The biaxial strain in the (001) plane required for HfSnTe4 (I-4) to have a band gap of 0.303 eV, within a tolerance of 0.003 eV, is found through a series of optB88-vdW calculations in VASP 6.6.1. The crystal structures were relaxed beforehand with PBE. Runs can be carried out at -2.4, -1.2, 0, +1.2 and +2.4 %, and at no other setting.

The opening run is made at 0 % and gives 0.279 eV. The result lies below the target. Since one run alone does not indicate the direction, a second run follows at +1.2 %, giving 0.297 eV. The last step moved in the right direction but not far enough, so the next run is made at +2.4 %. It gives 0.312 eV. The search ends without a setting that satisfies the tolerance. The results for +1.2 % and +2.4 %, adjacent among the available settings, bracket the target of 0.303 eV without falling within the tolerance of it. The closest result is 0.297 eV, obtained with +1.2 %. A straight line between the two results meets the target near +1.7 %.